Using EAM in LAMMPS 22 Jul 2025, the strain along [100] under uniaxial stress is varied until the transverse strain of Pd2Pt (I4/mmm) lies within 0.080 % of 0.749 %. Only the settings -2, -1, +1 and +2 % were available for the runs.

Starting at +1 %, the calculation gives −0.380 %. The value so far is too low. Since a crystal that is stretched in one direction usually shrinks across it, the next setting is −1 %, which gives 0.395 %.

Drawing a straight line through the last two results puts the target at about −1.9 %. Of the available settings, −2 % is nearest, and it gives 0.804 %. Here the target of 0.749 % is met within the tolerance, after three runs in total.